# Finding a target effective electron mass among crystals of three elements

Sought is a crystal among 12 crystals of three elements whose effective electron mass is 0.13 mₑ (within 0.02 mₑ). Candidates are calculated one after the other with LDA, using Quantum ESPRESSO. The calculations were done on structures that had previously been relaxed with r2SCAN. Values of minimum direct gap, known for each candidate from previous calculations, are summarised in the following table.

| candidate | structure | minimum direct gap (eV) |
|---|---|---|
| HfSiO4 | P-3m1 | 3.794 |
| Li2GeS3 | Cmc2_1 | 2.491 |
| NaNO2 | Imm2 | 2.480 |
| Na2GeS3 | Cmc2_1 | 2.316 |
| InAlN2 | R3m | 0.834 |
| CsTlF3 | Fm-3m | 2.558 |
| CaSO4 | Cmcm | 6.520 |
| CsTlCl3 | Fm-3m | 1.503 |
| MgZn3O4 | Pmc2_1 | 1.263 |
| Ba4ClF7 | Pm | 5.639 |
| TaSbO5 | P2/m | 1.539 |
| Si2SnC3 | P6_3mc | 2.463 |

Among crystals of three elements, a larger minimum direct gap has mostly been found together with a larger effective electron mass in earlier results. The choice of the next candidate was guided by this.

For Na2GeS3, the first candidate, an effective electron mass of 0.38 mₑ is calculated.

With the result above the target, TaSbO5 is calculated next, as its minimum direct gap of 1.539 eV is smaller. This yields 0.42 mₑ.

With TaSbO5, the result moved away from the target instead of toward it. The minimum direct gap is evidently not all that counts, and further candidates are tried. With the result above the target, MgZn3O4 is calculated next, as its minimum direct gap of 1.263 eV is smaller. This yields 0.22 mₑ.

Since the value is too high, a smaller minimum direct gap is looked for. InAlN2 (0.834 eV) is chosen and gives 0.13 mₑ.

The search is complete at this point. The crystal sought is this one, found after four runs.